This section seeks the biaxial strain in the (0001) plane at which VReTe2S2 (P-6m2) attains a density of states near the Fermi level of 0.496 states/eV per atom, to within 0.006 states/eV per atom, using r2SCAN+rVV10 as implemented in VASP 6.6.1. The geometries were not relaxed anew here, but taken from an earlier relaxation with PBE+D3(BJ). Calculations are available only at -1.5, -0.75, 0, +0.75 and +1.5 %, so the answer can be given only in terms of these settings.

A first calculation at 0 % gives a value of 0.519 states/eV per atom.
Since the result is too high and the direction of change is not yet known, a second run is carried out at −0.75 %, which yields 0.493 states/eV per atom.
No further calculation is required, as this result already lies within the tolerance.